To find out which share of Te replaced by Se brought the mean nearest-neighbour distance of ZnCd3Te4 (P-43m) to 2.5852 Å (within 0.0060 Å), I did a series of calculations in LAMMPS with Stillinger-Weber. I was limited to runs at 0, 25, 50, 75 and 100 %, so no intermediate settings were tried.

The first run, at 75 %, gave 2.5682 Å.

The value was below the target, but a single run gave no direction, so I tried 50 % as well. That gave 2.5964 Å.

In the end there was no suitable setting. The target of 2.5852 Å fell between the results of 50 % and 75 %, adjacent settings whose values both lay outside the tolerance. The nearer one was 50 %, with 2.5964 Å, and a linear estimate placed the target near 60 %.